**The biaxial strain in the (0001) plane at which SiC (P3m1) reaches the wanted maximum zone-centre phonon frequency without LO shift**

The question was at which biaxial strain in the (0001) plane the maximum zone-centre phonon frequency without LO shift of SiC (P3m1) reaches 974 cm⁻¹, to within 3 cm⁻¹. I've tried to answer it with PBEsol calculations in the unnamed plane-wave code. We can run at -2.4, -1.2, 0, +1.2 and +2.4 %, but not at anything in between or beyond those.

To begin with I did a run at 0 % and got 946 cm⁻¹. Since the result is below the target and one run says nothing about the direction, I ran a second calculation at +2.4 %, which came to 924 cm⁻¹. Drawing a straight line through the last two results gives about -3.1 % for the target. The closest setting I could use was -2.4 %, and there the result was 975 cm⁻¹. That falls within the tolerance, so no further runs were needed.